We searched for the pressure at which the minimum optical phonon frequency of HfAu2 (I4/mmm) equals 104.5 cm⁻¹ to within 0.8 cm⁻¹. All runs used r2SCAN as implemented in VASP 6.6.1. The accessible settings are restricted to 0, 3, 6 and 9 GPa.

The first run, at 0 GPa, gave 93.3 cm⁻¹. At the end of the range, the first run fell short of the target. This leaves only settings on one side as candidates. We therefore turn to 3 GPa. It gives 98.9 cm⁻¹.

Drawing a straight line through the last two results gives about 6.0 GPa for the target. The closest setting available, 6 GPa, gave 104.0 cm⁻¹. This lies within the tolerance of the target value. No further runs are needed.

The table below lists all runs described above in the order in which they were performed.

```
pressure (GPa)  min. optical phonon at Γ (cm⁻¹)
0                                          93.3
3                                          98.9
6                                         104.0
```